The question here is at which biaxial strain in the (0001) plane the density of CdCl2 (R-3m) reaches 4.129 g/cm³, within 0.007 g/cm³. We answer it with PBE+D3(BJ) calculations in GPAW 26.7.0. The available settings are limited to -1.2, 0, +1.2 and +2.4 %.

At 0 %, the first calculation yields 4.082 g/cm³. Our current value is too low, and stretching a crystal usually lowers its density. The search therefore moves to -1.2 %, which gives 4.134 g/cm³. The result falls within the tolerance, so the search is finished after two runs. If we interpolate between the runs, the value would be exactly 4.129 g/cm³ at roughly -1.08 %.